We want to find, among 11 crystals of space group P-3m1, a crystal with an effective hole mass of 0.283 mₑ, allowing 0.050 mₑ either way. The effective hole mass is calculated one candidate after another with PBE in VASP 6.6.1.

We start from what earlier calculations have already established, namely the band gap of each candidate, given in the table that follows.

```
candidate   band gap (eV)
Mg2SnSe3            0.656
BaSrMg4Sb4          0.868
Li4AlGa3O8          2.835
BaSrMg4P4           1.179
LaGa2BiO6           2.232
BaSrMg4As4          1.107
TlAu3O2             0.718
Sr2CaO3             3.326
Mg2PbSe2S           1.071
BaSrMg4Bi4          0.401
ScIn2N3             1.004
```

To guide the choice, we use what earlier results for crystals of space group P-3m1 show, namely that a larger band gap usually comes with a larger effective hole mass.

For BaSrMg4Bi4, our first candidate, the result is 0.086 mₑ.

Since the result is too low, we choose Mg2SnSe3, whose band gap of 0.656 eV is larger. The calculation gives 0.294 mₑ.

This time we obtain 0.294 mₑ for Mg2SnSe3, which meets the target after two runs.